# Determination of the pressure that gave Cs3YBr6 (Fm-3m) the wanted mean nearest-neighbour distance

Calculations with r2SCAN in VASP were run to find the pressure that brought the mean nearest-neighbour distance of Cs3YBr6 (Fm-3m) to 3.09 Å within 0.01 Å. Runs were restricted to 0, 1.5, 3 and 6 GPa.

A first calculation at 6 GPa returned 2.97 Å. The last result was too low. The next setting, 3 GPa, was chosen on the side indicated by the fact that pressure usually brings the atoms closer together. It gave 3.04 Å. By linear estimate from the two latest runs, the target lay near 0.9 GPa. The next run used 1.5 GPa and gave 3.09 Å. That value lay within the tolerance, and the search was closed.